The aim is a crystal among 12 tungsten-doped crystals that contain nitrogen whose change in volume per atom is -0.386 %, within 0.050 %. The change in volume per atom is obtained with PET-OMat-S in UPET for one candidate after another.

For each candidate, the distance to the site's neighbours is known from earlier calculations:

```
candidate   crystal structure                     defect  mean distance to neighbours (Å)
HfNbN2                  P-3m1  W-doped, cell of 32 atoms                           2.1954
Hf3N2                    R-3m  W-doped, cell of 35 atoms                           2.2828
Hf2Ta3NbN6              P-6m2  W-doped, cell of 48 atoms                           2.1845
ZrTiN2                     C2  W-doped, cell of 32 atoms                           2.2032
TaNb3CN3                 P4mm  W-doped, cell of 32 atoms                           2.2183
MoN                  P6_3/mmc  W-doped, cell of 32 atoms                           2.1435
TiSiN2                   R-3m  W-doped, cell of 28 atoms                           2.2446
Zr2Hf2CN3                R-3m  W-doped, cell of 32 atoms                           2.2769
Ti3MoCN3                 Amm2  W-doped, cell of 32 atoms                           2.1572
Zr3HfCN3                 Pmmm  W-doped, cell of 32 atoms                           2.2993
TiMoN2                   C2/m  W-doped, cell of 32 atoms                           2.1486
Zr3HfC3N                  R3m  W-doped, cell of 32 atoms                           2.2566
```

Earlier results for tungsten-doped crystals that contain nitrogen show that those with a larger distance to the site's neighbours mostly have a smaller change in volume per atom. This trend guided the choice of candidates.

W-doped ZrTiN2 comes first and gives a change in volume per atom of 0.191 %.

Since the value is above the target, W-doped Zr3HfC3N is chosen for its larger distance to the site's neighbours of 2.2566 Å. Its result is -0.997 %.

A linear estimate from the last two results gives a distance to the site's neighbours of about 2.2291 Å. Of the remaining candidates, W-doped TaNb3CN3 (2.2183 Å) is closest. It yields -0.398 %.

This crystal satisfies the target, and no further candidates are needed.